Searching over the strain along [100] under uniaxial stress for a chosen mean nearest-neighbour distance of Sn (I4_1/amd)

Here the goal is a mean nearest-neighbour distance of 3.0896 Å for Sn (I4_1/amd), within 0.0008 Å, and the setting to vary is strain along [100] under uniaxial stress. All runs use PET-OMat-S in UPET 0.3.1. Settings other than -3.6, -2.4, -1.2 and 0 % could not be run, so only those values are covered.

The first run, at -3.6 %, gives 3.0784 Å.

The value so far is too low. Since stretching a crystal usually moves its atoms apart, the next setting to try is -1.2 %, which gave 3.0893 Å.

That is within tolerance of the target, so the search stops here.